Finding the pressure that gives ZnGeO3 (R-3) a target density

Calculations with PBEsol in Quantum ESPRESSO are used to find out at which pressure the density of ZnGeO3 (R-3) equals 6.28 g/cm³, to within 0.01 g/cm³. No run can be made at settings other than 0, 1.5, 3 and 4.5 GPa.

The starting point is 0 GPa, and the result there is 6.23 g/cm³. The next setting follows from the fact that pressure raises the density. Since the value so far is too low, the run is made at 1.5 GPa, and the result is 6.28 g/cm³. With this result inside the tolerance, the workflow stops, having used two runs in total.